The target for AlPO4 (P3_121) is a minimum direct gap of 5.74 eV, within 0.01 eV. The setting to find is the strain along [11-20] under uniaxial stress, and PBEsol calculations in Quantum ESPRESSO are used for it. The available settings are -1.5, 0, +1.5 and +3 %, and no others.

A first run at -1.5 % comes out at 5.78 eV. We started at the end of the range, and the result came out too high. That leaves settings on one side only. Next is +1.5 %, which gives 5.73 eV. This meets the target, and we stop. For exactly 5.74 eV, interpolation between the runs gives roughly +0.90 %.